**Share of Ni replaced by Pd as a control on the lattice parameter b of In2Ni4CuAg (Pm)**

The target is a lattice parameter b of 4.307 Å for In2Ni4CuAg (Pm), within 0.010 Å. We calculate with PBEsol in the unnamed plane-wave code to locate the share of Ni replaced by Pd that gives it. Runs are available at 0, 37.5, 62.5, 75 and 100 % and at no other setting.

The search begins at 37.5 %, which gives 4.406 Å. The result is too high. One point does not fix the direction, so we test 62.5 %, which yields 4.474 Å.

From the last two runs, a linear estimate puts the target at about 1 %. The run at 0 %, the nearest available setting, returns 4.306 Å. This falls inside the tolerance, and no further run is needed.